Which biaxial strain in the (0001) plane gives Sr2TlAsI2 (P-6m2) a minimum direct gap of 0.73 eV, within 0.01 eV? This is determined with PW91 in FLEUR. All calculations used structures relaxed earlier with PBE. The available settings are limited to 0, +0.75, +1.5 and +2.25 %.

Starting at 0 % gives 0.62 eV. Run one, at the limit of the range, gave too low a value, which leaves the settings on one side. Of these, +1.5 % is next and yields 0.70 eV. A linear estimate through the last two results gives about +2.06 %. Nearest available is +2.25 %: 0.73 eV. The result is within the tolerance, and the search stops.

The following table collects the runs in the sequence in which they were performed.

```
strain (%)	minimum direct gap (eV)
0	0.62
1.5	0.70
2.25	0.73
```